Finding the share of Ba replaced by Sr that gives BaS (rock salt) a chosen lattice parameter a

For BaS (rock salt), we look for the share of Ba replaced by Sr at which the lattice parameter a equals 6.27 Å within 0.04 Å. Each run uses r2SCAN in GPAW 26.7.0. The setting must come from the list 0, 25, 75 and 100 %, as these are the only values at which a run is possible.

At 25 %, the starting point, the calculation yields 6.36 Å. The value exceeds the target, and one point alone gives no direction. We therefore run at 0 % and find 6.44 Å.

From a linear estimate through the last two points, the target lies at about 53 %. At 75 %, the closest available setting, the calculation gives 6.16 Å. Both 25 % and 75 %, two adjacent settings, miss the tolerance, although their results enclose the target 6.27 Å. The best available choice is 25 %, with 6.36 Å. Linear interpolation between the two results gives about 48 % as the point where the target lies.